**Pressure needed to reach a target volume per atom in BaCaW2O8 (I-4)**

We look for the pressure at which the volume per atom of BaCaW2O8 (I-4) equals 13.221 Å³, allowing a tolerance of 0.100 Å³. The answer comes from calculations with r2SCAN in VASP 6.6.1. Calculations are available only at the following settings: 0, 5, 10 and 15 GPa.

Run one is made at 15 GPa. It gives 12.905 Å³.

The value so far is too low. Since pressure lowers the volume per atom, the next setting to try is 10 GPa, which gives 13.443 Å³. For this case no setting is good enough. The target of 13.221 Å³ lies between the results for 10 GPa and 15 GPa, neighbours in the list of settings, and both miss it by more than the tolerance. 10 GPa comes closest, at 13.443 Å³, and a straight line through the two results meets the target at about 12.1 GPa.